**The pressure at which NiAs (NiAs type) reaches the target mean nearest-neighbour distance**

The task is to determine the pressure that brings the mean nearest-neighbour distance of NiAs (NiAs type) to 2.402 Å ± 0.002 Å, by calculations with PBEsol in Quantum ESPRESSO. Only the settings 0, 2, 4 and 8 GPa can be computed.

Run one is made at 0 GPa and gives 2.422 Å. The current result is too high, and pressure usually brings the atoms closer together. This points to 4 GPa as the next setting. The run there gives 2.403 Å. At 4 GPa, with 2.403 Å, the target of 2.402 Å is met after two runs.